PBEsol calculations in VASP are used to find the biaxial strain in the (10-10) plane at which the density of Ta3AlC2 (P6_3/mmc) equals 12.719 g/cm³ to within 0.030 g/cm³. Runs are available at -1.5, -0.75, 0, +0.75 and +1.5 % and at no other settings.

The first run, at 0 %, gives 12.576 g/cm³. The value obtained so far is too low. Since stretching a crystal usually lowers its density, the next run uses −1.5 %, which gives 12.846 g/cm³. Fitting a straight line through the last two runs, we expect the target near −0.79 %. The closest setting available is −0.75 %, and there the result is 12.712 g/cm³. The result is close enough to the target of 12.719 g/cm³, and no further runs are needed.

Each of the runs above appears in the table below, in the order it was made.

| strain (%) | density (g/cm³) |
|---|---|
| 0 | 12.576 |
| −1.5 | 12.846 |
| −0.75 | 12.712 |